Calculations with PBEsol, performed in Quantum ESPRESSO, are used to determine the strain along [001] under uniaxial stress at which CaO (rock salt) attains an isotopically pure lattice thermal conductivity at 300 K of 27.29 W/(m K), within 0.40 W/(m K). Results may be obtained at -1.5, 0, +1.5 and +3 %, but not at intermediate or other settings.

The search begins at +1.5 %, where the result is 22.84 W/(m K).

The value lies below the target. To establish the direction, a second run is made at -1.5 %, with the result 28.01 W/(m K).

With the target bracketed by the runs at -1.5 % and +1.5 %, the next run is placed at 0 %, giving 26.25 W/(m K).

No setting was found. The results for -1.5 % and 0 % enclose the target of 27.29 W/(m K) without either lying within the tolerance. A straight line between them meets the target at about -0.9 %. Of the two, -1.5 % gives the nearer value, 28.01 W/(m K).